**Finding the biaxial strain in the (001) plane at which MnBr2 (R-3m) attains a chosen volume per atom**

The aim here is to find at which biaxial strain in the (001) plane the volume per atom of MnBr2 (R-3m) comes to 27.07 Å³, within 0.04 Å³. I answer this with rVV10 calculations in the unnamed plane-wave code. Calculations can be carried out only at the following settings: -0.8, 0, +0.8 and +1.6 %.

I began at +1.6 % and obtained 27.35 Å³. The value obtained so far was too high. Since stretching a crystal usually gives it more volume, I chose 0 % as the next setting, which gave 26.82 Å³. A straight line through the last two runs reaches the target at about +0.75 %. The nearest available setting is +0.8 %, which gave 27.09 Å³. This lies within the tolerance around the target of 27.07 Å³, so I ended the search after three runs.

The runs discussed so far are summarised below, in the order in which I made them.

| strain (%) | volume per atom (Å³) |
|---|---|
| 1.6 | 27.35 |
| 0 | 26.82 |
| 0.8 | 27.09 |